The target is a density of 5.684 g/cm³ for Ge2TeSe (Pmn2_1), with a tolerance of 0.010 g/cm³. The setting varied is the biaxial strain in the (010) plane. Each run uses rev-vdW-DF2 in VASP. Calculations are available only at -1.2, 0, +1.2 and +2.4 %.

The starting point is 0 %. There the value is 5.604 g/cm³.

A result that is too low calls for a change of setting. The change is chosen because stretching a crystal usually lowers its density. −1.2 % is taken next. It yields 5.686 g/cm³. The result at −1.2 %, 5.686 g/cm³, meets the target. No further run is needed.